One by one, 14 crystals that contain hafnium can be calculated with PET-MAD-S 1.6+D3(BJ) in UPET. The question is which of them has a mean nearest-neighbour distance of 2.7515 Å, within 0.0400 Å. We already have the mean atomic mass of each crystal, as listed here.

| candidate | structure | mean atomic mass (u) |
|---|---|---|
| Sr2HfTiO6 | P4/mmm | 49.8 |
| HfS2 | CdI2 type | 80.9 |
| ZrHfCl8 | P-1 | 55.3 |
| SrLi2HfGe2 | P-62m | 70.9 |
| HfI4 | P2/c | 137.2 |
| HfCl4 | P2/c | 64.1 |
| HfTiO4 | P2_1 | 48.4 |
| HfTiCl8 | P2 | 51.0 |
| HfSiSe | P4/nmm | 95.2 |
| Zr4Hf3SnS16 | C2/m | 63.8 |
| HfSi4GeN8 | Pm | 34.0 |
| ZrHf3Si4S4 | I4mm | 72.3 |
| HfS2 | R-3m | 80.9 |
| HfSi5N8 | Pm | 30.8 |

Earlier results for crystals that contain hafnium show that those with a higher mean atomic mass mostly have a larger mean nearest-neighbour distance. This guides the choice of the next candidate.

The first candidate is HfTiCl8, with a mean nearest-neighbour distance of 2.3146 Å. That is too low, so the next candidate should have a higher mean atomic mass: HfS2 (CdI2 type), at 80.9 u. It gives 2.5408 Å. The result is too low. Aiming higher, we pick a candidate with a higher mean atomic mass, namely HfSiSe with 95.2 u, and obtain 2.6595 Å. Since the result is too low, the search turns to HfI4, whose mean atomic mass is higher at 137.2 u. Its result is 2.7595 Å. That is close enough to the target to end the search, after four runs, with this crystal.